At which biaxial strain in the (111) plane does the density of Mg2AgAu (Heusler) come to 8.67 g/cm³, within 0.03 g/cm³? Calculations with LDA, performed in the unnamed code, are used to answer this. Calculations are available only at the following settings: -3, -1.5, 0, +1.5 and +3 %.

At 0 %, the initial run gives 8.77 g/cm³.

At this stage the result is too high. It is known that stretching a crystal usually lowers its density. The search therefore moves to +1.5 %, where the value is 8.60 g/cm³.

Although the results for 0 % and +1.5 % enclose the target of 8.67 g/cm³, neither lies within the tolerance, and no setting between them is available. The closest result is 8.60 g/cm³, obtained with +1.5 %. A linear estimate puts the required setting at about +0.9 %.